# Locating a crystal of specified effective electron mass among crystals that contain oxygen

The task is to find, among 14 crystals that contain oxygen, one with an effective electron mass of 0.170 mₑ to within 0.020 mₑ. Candidates are calculated one by one with PBEsol in VASP 6.6.1.

Values of the band gap from earlier calculations are given for each candidate in the table below.

```
candidate     structure  band gap (eV)
Li6BiSbO8            P2            2.0
HfSn3O8            C2/m            1.9
MgGeO2             R-3m            0.9
YTaO4            P2_1/c            2.7
BaSrZrPbO6     P4_2/mmc            1.7
MgCdO2             P3m1            0.8
KBaNbPbO6         F-43m            1.4
Sn2Pb4Bi2O13       Imm2            0.9
CaLiSnHO4          P2_1            2.6
BaCu2O2        I4_1/amd            1.3
Mg2ZrHfO6         Fm-3m            0.8
Al4Bi2O9           Pbam            2.7
HfGeSn2O8         I-4m2            0.7
Zr3SnO8             R-3            3.3
```

Within crystals that contain oxygen, earlier work shows that a larger effective electron mass is mostly found together with a larger band gap, and candidates are chosen accordingly. The search begins with Li6BiSbO8, which gives 0.635 mₑ. The value lies above the target, so HfGeSn2O8, whose band gap of 0.7 eV is smaller, is calculated next, giving 0.162 mₑ. With the target of 0.170 mₑ met within the tolerance, the search ends here, after two runs, with this crystal.